The biaxial strain in the (0001) plane at which MnFeBi2O6 (R3) attains a mean nearest-neighbour distance of 2.0279 Å, within 0.0020 Å, is sought through calculations with PBEsol in VASP. The runs are restricted to -3, -1.5, 0, +1.5 and +3 %.

At 0 % the result is 2.0225 Å.

With the current value too low, the search moves to +1.5 %, because stretching a crystal usually moves its atoms apart. This setting gives 2.0311 Å.

Neither 0 % nor +1.5 %, adjacent among the available settings, gives a result within the tolerance of the target value, although the target of 2.0279 Å lies between them. The best available is +1.5 %, at 2.0311 Å. The straight line joining the two results meets the target at about +0.9 %.